Thickness of a film with (11-20) faces needed for a given mean nearest-neighbour distance of TaN (WC type)

The question is at which thickness of a film with (11-20) faces the mean nearest-neighbour distance of TaN (WC type) reaches 2.1457 Å, within 0.0030 Å. Calculations with r2SCAN in VASP answer it. Runs are available only at 5.9, 7.3, 8.8 and 10.2 Å.

The first setting is 5.9 Å. It gives 2.1098 Å. The starting setting was the most extreme one available. Its value fell short of the target. Settings on the far side do not exist, so the search moved the other way. With 7.3 Å, the value is 2.1436 Å. No further runs are needed. The tolerance is met.